Which strain along [110] under uniaxial stress gives FeCo (CsCl type) a mean nearest-neighbour distance of 2.460 Å? The tolerance is 0.002 Å. Runs with RPBE in SIESTA settle this. Each run must use one of the settings -3, -2, -1 and 0 %.

Starting at -1 % gives a value of 2.480 Å.
It is known that stretching a crystal usually moves its atoms apart. The value reached so far is too high. The next run therefore uses -2 %. Its result is 2.468 Å.
A straight line through the last two runs reaches the target at about -2.7 %. The nearest available setting is -3 %. It gives 2.461 Å.
The tolerance is met. The search is complete after three runs.

All runs described above appear in the following table. They are given in the order of execution.

```
strain (%)	mean nearest-neighbour distance (Å)
-1	2.480
-2	2.468
-3	2.461
```